## Search over share of S replaced by Se for the band gap of GaCd2AgS4 (I-42m)

Goal: find the share of S replaced by Se at which the band gap of GaCd2AgS4 (I-42m) reaches 2.148 eV, within 0.030 eV. Calculated with HSE06 in VASP 6.6.1. Structures were relaxed beforehand with a different method, r2SCAN. Settings are limited to 0, 25, 50, 75 and 100 %. Other values cannot be run.

Run 1, at 100 %, gives 1.433 eV. The first run used the setting at one end of the range. Its value was too low. Only settings on one side are left, so 50 % is next. It gives 1.789 eV. Good direction. Not enough. Tried 25 %: 1.944 eV. Right direction, not far enough. Next: 0 %. It gives 2.131 eV. That is within the tolerance. We stop here.